Goal: among 8 films with (001) faces, find one with an electron affinity of 4.7 eV within 0.2 eV. The electron affinity is computed with PBE in Quantum ESPRESSO 7.5 for one candidate after another. Before these calculations, all structures had been relaxed with PBEsol. From earlier calculations I already have the band gap of every candidate. They are listed here.

\begin{tabular}{lrrr}
\hline
candidate & crystal structure & film & band gap (eV) \\
\hline
In3Tl2I5(001) & – & 12 Å, Tl at the surface & 1.538 \\
TiGeO4(001) & P-42\_1m & 17.6 Å & 1.567 \\
SrH2(001) & – & 14 Å, H at the surface & 2.990 \\
InI(001) & – & 12 Å, In at the surface & 1.492 \\
PbS(001) & rock salt & 8.9 Å & 0.939 \\
SnSO(001) & P2\_13 & 11.5 Å & 1.055 \\
CsCl(001) & rock salt & 6.9 Å & 4.698 \\
SiGeO4(001) & P-42\_1m & 16.7 Å & 1.007 \\
\hline
\end{tabular}

Earlier results for films with (001) faces show that those with a larger band gap mostly have a smaller electron affinity. This relation guides the choice among the candidates.

For SiGeO4(001), the first candidate, I get 5.3 eV.

Since the result is above the target, I picked a crystal with a larger band gap: In3Tl2I5(001), at 1.538 eV. It gives 3.4 eV.

A straight line through the last two results puts the target at a band gap of about 1.175 eV. Of the remaining candidates, SnSO(001) comes nearest (1.055 eV), and it gives 5.2 eV.

The value lies above the target, which points to a larger band gap. The next candidate is InI(001), with 1.492 eV, and it yields 3.6 eV.

Search status: ended without a candidate. The guiding rule, applied to the results so far, places the wanted band gap between 1.055 eV and 1.492 eV. None of the candidates I have not yet tried lies in that window. For reference, the closest value I obtained was 5.2 eV, for SnSO(001).